Which of 12 crystals that contain bismuth comes to a mean nearest-neighbour distance of 2.520 Å, within 0.050 Å, was determined through successive PBEsol calculations in VASP 6.6.1, one candidate per run.

For all candidates, the mean atomic mass is known beforehand, as shown below.

\begin{tabular}{lr}
\hline
candidate & mean atomic mass (u) \\
\hline
Ag2BiS3 (P2\_1/c) & 86.8 \\
Ca8Bi4SO (Cmmm) & 86.0 \\
InAg4Bi (P-6m2) & 125.9 \\
NbPb2BiO6 (Pmm2) & 81.2 \\
Sc2NiBiO6 (R3) & 45.4 \\
Cs2AgBiSb2 (P-4m2) & 137.7 \\
SrBi (Cmcm) & 148.3 \\
Tl5AuBi6 (I4/mmm) & 206.1 \\
SrBi3 (Cu3Au type) & 178.6 \\
Al2BiSe4 (P4/nnc) & 82.7 \\
CsZr2BiO6 (P4/mmm) & 62.0 \\
NaTi2BiO6 (I-42m) & 42.4 \\
\hline
\end{tabular}

In earlier results for crystals that contain bismuth, the mean atomic mass and the mean nearest-neighbour distance mostly rise together, and this relation guided which candidate came next. The first candidate is Tl5AuBi6, whose mean nearest-neighbour distance comes out as 3.255 Å. Since the value exceeds the target, the next candidate is Cs2AgBiSb2, whose mean atomic mass is lower at 137.7 u. Its result is 3.287 Å. The result for Cs2AgBiSb2 moved away from the target, contrary to the rule of thumb, which shows that the mean atomic mass is not the only factor. As the value is above the target, CsZr2BiO6 is chosen next for its lower mean atomic mass of 62.0 u, and it gives 2.227 Å. A linear estimate from the two latest results places the target near a mean atomic mass of 82.9 u. The nearest remaining crystal is Al2BiSe4 (82.7 u), which yields 2.488 Å. This crystal is therefore the one that was sought, and the search ended there.